## Which biaxial strain in the (0001) plane gives ZnSiN2 (R3m) the wanted volume per atom

The volume per atom of ZnSiN2 (R3m) should come to 10.092 Å³, within 0.020 Å³. The question is which biaxial strain in the (0001) plane achieves this, and PBEsol calculations in VASP 6.6.1 settle it. The calculations could be run only at -2.4, -1.6, -0.8 and 0 %.

At 0 %, the first calculation yields 10.459 Å³. The result is too high. Basic physics says that stretching a crystal usually gives it more volume. This makes -1.6 % the sensible next setting. It returns 10.212 Å³. By a linear estimate, the target lies near -2.38 %. The next run uses the closest setting, -2.4 %. It returns 10.090 Å³. This meets the target closely enough, and the search ends.

The table below lists every run described above, in the order in which it was made.

| strain (%) | volume per atom (Å³) |
|---|---|
| 0 | 10.459 |
| -1.6 | 10.212 |
| -2.4 | 10.090 |